## Selecting a crystal with a set volume per atom from crystals of four elements

The search covers 11 crystals of four elements and looks for a volume per atom of 14.9 Å³ within 0.7 Å³. Each candidate is calculated in turn with PBE in VASP.

Candidates and their known mean atomic mass:

```
candidate,mean atomic mass (u)
RbCd2AsS (I-4m2),83
LaTaSi2O8 (I-4),42
Cd12TeSe9S2 (Cm),94
TiTaAlCo (Pmmm),79
Zn2Hg2SeS3 (Pmm2),88
CdCu2SnS4 (I-42m),61
SiGeN2O (P1),29
K2CrAgF6 (Fm-3m),35
AlGa4SbN6 (P3m1),43
Ta5Cr3Al2C6 (P3m1),74
Zr3Fe3Si10Ge2 (P2),48
```

Earlier results for crystals of four elements indicate that those with a higher mean atomic mass mostly have a larger volume per atom, and the search uses this.

The first candidate is AlGa4SbN6, with a volume per atom of 12.5 Å³. Since the value is too low, the next candidate is Zr3Fe3Si10Ge2, whose mean atomic mass is higher (48 u). Result: 14.7 Å³. The search stops here, since this crystal matches 14.9 Å³.